To find the strain along [010] under uniaxial stress that gives GeSe (Pnma) a minimum direct gap of 1.47 eV (within 0.01 eV), we ran a series of TASK calculations in GPAW. The structures used here were first relaxed with r2SCAN+rVV10. The tabulated values were then calculated on those fixed structures. For this question, the choice is limited to -1, -0.5, 0, +0.5 and +1 %, since those are the only settings at which runs are possible.

We start at 0 %. This gives 1.43 eV. Too low. One run is not enough to know which way to go, so the next run is at -1 %. It gives 1.37 eV.

From a linear estimate through the last two points, the target should be reached at roughly +0.67 %. Running at the nearest setting, +0.5 %, gives 1.47 eV. That result is close enough to the target, and the search ends.